**Screening point defects in crystals that contain bismuth by gap between filled and empty levels**

Our target is a gap between filled and empty levels of 2.857 eV, with a tolerance of 0.090 eV, somewhere among 9 point defects in crystals that contain bismuth. We calculate the candidates one by one with r2SCAN+D3(BJ) in the unnamed plane-wave code.

For each candidate, the distance to the site's neighbours is already available from earlier calculations. The values are as follows.

```json
[
  {"candidate": "Hg3Bi2S2Cl8", "crystal structure": "C2/m", "defect": "16.7% Pb", "mean distance to neighbours (Å)": 2.827},
  {"candidate": "La3Au3Bi4", "crystal structure": "I-43d", "defect": "Cd-doped, cell of 40 atoms", "mean distance to neighbours (Å)": 3.098},
  {"candidate": "Bi4Se3", "crystal structure": "R-3m", "defect": "Cl-doped, cell of 28 atoms", "mean distance to neighbours (Å)": 2.940},
  {"candidate": "TaBiO4", "crystal structure": "P-1", "defect": "Se-doped, cell of 24 atoms", "mean distance to neighbours (Å)": 2.543},
  {"candidate": "Bi2Te3", "crystal structure": "R-3m", "defect": "As-doped, cell of 35 atoms", "mean distance to neighbours (Å)": 2.817},
  {"candidate": "GaBiTeO6", "crystal structure": "P312", "defect": "Al-doped, cell of 54 atoms", "mean distance to neighbours (Å)": 1.911},
  {"candidate": "Ti4Bi2O11", "crystal structure": "C2/m", "defect": "P-doped, cell of 34 atoms", "mean distance to neighbours (Å)": 2.201},
  {"candidate": "Bi3Te2S", "crystal structure": "P-3m1", "defect": "Se-doped, cell of 48 atoms", "mean distance to neighbours (Å)": 2.888},
  {"candidate": "Bi2Sb2Te3Se3", "crystal structure": "R3m", "defect": "Br-doped, cell of 40 atoms", "mean distance to neighbours (Å)": 3.010}
]
```

In earlier results for point defects in crystals that contain bismuth, the gap between filled and empty levels has mostly been smaller where the distance to the site's neighbours is larger, so the distance to the site's neighbours serves as a guide for picking candidates. For the first candidate, As-doped Bi2Te3, the calculation gives 0.000 eV. The result is below the target. We move to a crystal with a smaller distance to the site's neighbours, P-doped Ti4Bi2O11 at 2.201 Å, and obtain 0.455 eV. Too low, so we choose a smaller distance to the site's neighbours. The next candidate is Al-doped GaBiTeO6 (1.911 Å), which gives 2.902 eV. This crystal therefore meets the target of 2.857 eV, and the search is complete after three runs.